Target: a density of 6.89 g/cm³ for KTaO3 (cubic perovskite), within 0.02 g/cm³. Variable: pressure. Method: PBE in the unnamed code. The available settings are limited to -2, -1, 0, 1.8, 4.2, 7, 9, 15, 18, 30, 45, 60 and 100 GPa.

Run 1 at 0 GPa yields 6.83 g/cm³. The last result was too low. Given that pressure raises the density, 9 GPa is chosen next. It yields 7.13 g/cm³. By a linear estimate the target lies at about 1.8 GPa. The next run is at the nearest available setting, 1.8 GPa: 6.89 g/cm³. The result lies within tolerance. Total: three runs.